At which strain along [001] under uniaxial stress does the maximum zone-centre phonon frequency without LO shift of AlRu (CsCl type) come to 307.5 cm⁻¹, within 0.4 cm⁻¹? To answer this, PBE calculations are run in VASP at several settings. No run can be made at settings other than -2.4, -1.2, 0, +1.2 and +2.4 %.

At 0 %, the first calculation gives 309.0 cm⁻¹.

That is higher than needed. To find out which way to go, a second run is made at -2.4 %, with the result 316.3 cm⁻¹.

Since the value moved further from the target, the direction is reversed and the next run is at +1.2 %. The result is 308.4 cm⁻¹.

The direction was right, and the next run goes further along it, to +2.4 %. The result there is 307.4 cm⁻¹.

With this result inside the tolerance, the workflow stops, having used four runs in total.